To identify, among 12 crystals of three elements, a crystal with a minimum direct gap of 4.3 eV to within 0.1 eV, r2SCAN calculations in GPAW are carried out for one candidate after another. The geometries used here are those obtained from an earlier relaxation with PBE.

The table below gives the mean atomic mass of each candidate, which is known in advance.

| candidate | structure | mean atomic mass (u) |
|---|---|---|
| AlAgSe2 | I-42d | 73.20 |
| GaInO3 | Pnma | 46.51 |
| MgCdS2 | P3m1 | 50.21 |
| MgSiN2 | I-42d | 20.10 |
| K2ClF | P4/mmm | 33.16 |
| Ga5InP6 | Cm | 54.11 |
| AlInS3 | R32 | 47.60 |
| LaSc2N3 | P-3m1 | 45.14 |
| HfTeO4 | Cmmm | 61.68 |
| Li6Br3N | I4/m | 29.54 |
| Ga2TeSe | Fmmm | 86.50 |
| Al4BiSb3 | P-4m2 | 85.27 |

The choice is guided by earlier results for crystals of three elements, in which the minimum direct gap is mostly smaller where the mean atomic mass is higher.

1. First in line is Li6Br3N, with a calculated minimum direct gap of 2.9 eV.
2. The next candidate, MgSiN2, has a lower mean atomic mass, namely 20.10 u, since the last result was too low. Its value is 4.3 eV.

The result agrees with the target of 4.3 eV to within the tolerance, so this crystal is the one required.